Among 11 films that contain antimony, a crystal with an electron affinity of 4.28 eV within 0.07 eV is sought. The candidates are calculated one after another with AM05 in SIESTA 5.4.2. The crystal structures had previously been relaxed with PBEsol. Values of the band gap are available from earlier calculations for all candidates and are collected in the table below.

```
candidate          crystal structure                    film  band gap (eV)
AlSb(10-10)                 wurtzite                  15.0 Å            1.0
SrZn2Sb2(11-20)                P-3m1                   4.5 Å            1.5
Sr2Zn2SbAsF2(100)                  –  8 Å, Sb at the surface            0.7
GaIn2Sb3(11-20)                 P3m1                   6.8 Å            0.2
SrCaCd4Sb4(010)                 C2/m                   7.0 Å            0.5
AlGaInSb3(100)                  Imm2                   8.9 Å            0.7
GaInSbAs(11-20)                 P3m1                   6.4 Å            0.4
In6SbAs3P2(10-10)               P31m                  12.9 Å            1.0
GaInSb2(11-20)                  P3m1                   6.7 Å            0.6
In5BiSb4(100)                   Imm2                   4.7 Å            1.1
In3SbP2(010)                    Imm2                  19.4 Å            0.5
```

For films that contain antimony, it is known from earlier results that the electron affinity is mostly smaller where the band gap is larger. This relation served as a guide in the search.

The first candidate is SrCaCd4Sb4(010), for which an electron affinity of 3.32 eV is obtained.

The value is too low, and GaIn2Sb3(11-20), having a smaller band gap of 0.2 eV, is therefore examined. It gives 4.30 eV.

This crystal is therefore the one that was sought, and the search was concluded after two runs.